### Band gap of Na2HfMoO6 (R3) as a function of strain along [1-100] under uniaxial stress

Question: at which strain along [1-100] under uniaxial stress does the band gap of Na2HfMoO6 (R3) reach 1.742 eV, within 0.006 eV? We answer this with PBE calculations in SIESTA. Before these calculations, all structures had been relaxed with PBEsol. The list of possible settings is fixed: 0, +0.5, +1 and +1.5 %. Runs at other settings are not possible.

Run 1 is at +0.5 % and gives 1.753 eV.

Too high so far. We do not yet know which way to move, so we test +1.5 %. This gives 1.489 eV.

The runs at +0.5 % and +1.5 % lie on either side of the target. A run at +1 %, between them, gives 1.724 eV.

The search ends without a match. The target, 1.742 eV, falls between the results for the neighbouring settings +0.5 % and +1 %. Both miss it by more than the tolerance. +0.5 % comes closest, at 1.753 eV. Interpolating linearly gives about +0.69 %.